Finding the share of Cd replaced by Hg that gives CdTe (zinc blende) a chosen entropy at 298 K

Our task is to find the share of Cd replaced by Hg for which the entropy at 298 K of CdTe (zinc blende) comes to 49.4 J/(K·mol of atoms), allowing a deviation of 0.3 J/(K·mol of atoms). The calculations are done with PBEsol in VASP. The calculations can only be run at the following settings: 0, 25, 50, 75 and 100 %.

To start, we try 75 %, which gives 51.7 J/(K·mol of atoms).

The value is above the target. With only one point we cannot yet say in which direction to move, so we try 25 % next and get 48.8 J/(K·mol of atoms).

The target lies between the results at 25 % and 75 %, so we next try 50 %, which lies between them. It gives 50.3 J/(K·mol of atoms).

The search ends without a setting that meets the target. The target of 49.4 J/(K·mol of atoms) lies between the results for 25 % and 50 %, which are neighbouring settings, but neither result is within the tolerance. The closer of the two is 25 %, with 48.8 J/(K·mol of atoms). A straight line between the two results reaches the target at about 35 %.